The task is to find a crystal among 12 sheets that contain sulfur whose band gap is 0.87 eV. A deviation of 0.03 eV is allowed. We calculate one candidate after another with PBE+D3 in CP2K 2026.2. Previous calculations provide the mean nearest-neighbour distance for all candidates. They are listed in the following table.

```
candidate            form  mean nearest-neighbour distance (Å)
SnSeS            3 layers                               2.6666
Bi2S3        single layer                               2.8053
Cd2SbPS6     single layer                               2.3197
InBi3Te4SeS  single layer                               2.9383
SnS2         single layer                               2.6118
Bi3AsTe4SeS  single layer                               2.9045
Sb4Te3Se2S   single layer                               2.9196
Sb4SeS5      single layer                               2.5468
Sb2S3            2 layers                               2.7335
Bi3SbTe4SeS  single layer                               2.9821
In2SeS           3 layers                               2.6104
Sn2Se3S          2 layers                               2.6969
```

The choice is guided by earlier results for sheets that contain sulfur. In those, the mean nearest-neighbour distance and the band gap mostly move in opposite directions. A larger mean nearest-neighbour distance therefore points to a smaller band gap.

The first calculation is for Sn2Se3S. It gives 0.69 eV. Too low. We move to a smaller mean nearest-neighbour distance and choose In2SeS (2.6104 Å). The result is 0.87 eV. This is the crystal we were looking for. The search stops here.